The target is an ionisation energy of 4.3 eV, with a tolerance of 0.2 eV. There are 14 films with (001) faces to choose from. Each ionisation energy comes from a PBE calculation in VASP. Previously calculated values of the mean nearest-neighbour distance are shown below. Each row is one candidate.

| candidate | crystal structure | film | mean nearest-neighbour distance (Å) |
|---|---|---|---|
| SrSnO3(001) | Pnma | 11.6 Å | 2.146 |
| MgTe(001) | – | 12 Å, Te at the surface | 2.879 |
| HfCdO3(001) | C2/m | 7.1 Å | 2.048 |
| Ag2Te(001) | P2_1/c | 7.7 Å | 2.755 |
| Ag2CO3(001) | P2_1/m | 15.0 Å | 1.589 |
| Al4SiO8(001) | C2/m | 14.8 Å | 1.779 |
| KSbS2(001) | C2/c | 14.8 Å | 2.638 |
| NaLuO2(001) | I4_1/amd | 7.5 Å | 2.199 |
| Ba2TiO4(001) | I4/mmm | 20.2 Å | 2.227 |
| SiO2(001) | P4_12_12 | 10.6 Å | 1.600 |
| ZnSnO3(001) | C2/m | 18.0 Å | 1.979 |
| SnS2(001) | Fd-3m | 10.5 Å | 2.548 |
| YN(001) | rock salt | 9.8 Å | 2.351 |
| WPbO4(001) | I4_1/a | 9.2 Å | 1.937 |

Earlier results for films with (001) faces show a trend. Those with a larger mean nearest-neighbour distance mostly have a lower ionisation energy. This trend guides the choice of candidates. The first candidate is Ba2TiO4(001). Its ionisation energy comes out as 3.2 eV. This is too low. So a crystal with a smaller mean nearest-neighbour distance is next: WPbO4(001), with 1.937 Å. It gives 7.3 eV. A linear estimate from the last two results points to a mean nearest-neighbour distance near 2.149 Å. The closest remaining candidate is SrSnO3(001) (2.146 Å). Its result is 5.9 eV. This is too high. So a crystal with a larger mean nearest-neighbour distance is next: NaLuO2(001), with 2.199 Å. It gives 4.4 eV. This crystal meets the target. No further candidates were checked.